Goal: find, among 10 crystals of three elements, a crystal with an effective hole mass of 2.124 mₑ, within 0.060 mₑ. We run PBEsol in FLEUR on one candidate at a time. For the structures, we started from ones relaxed with PBE.

For each candidate, the minimum direct gap is already known from earlier calculations, as shown in the table.

| candidate | structure | minimum direct gap (eV) |
|---|---|---|
| GaInO3 | P6_3/mmc | 1.446 |
| LaScO3 | P3m1 | 3.604 |
| Y2InN3 | P-3m1 | 0.886 |
| SrCdF4 | P4/mmm | 3.940 |
| Pb3SeS2 | I4/mmm | 0.340 |
| Na3LiI4 | P-43m | 3.734 |
| HfNiSi | half-Heusler | 1.129 |
| PbClF | P6_3/mmc | 3.518 |
| Li6AsP | P-6m2 | 1.913 |
| HfPtGe | half-Heusler | 1.060 |

Looking at earlier results for crystals of three elements, we see that a larger minimum direct gap usually comes with a larger effective hole mass. That tells us where to look. Starting with Li6AsP, the result is 0.515 mₑ. This is too low. A crystal with a larger minimum direct gap is next. This is SrCdF4, with a minimum direct gap of 3.940 eV. It gives 2.094 mₑ. So this is the crystal we were looking for.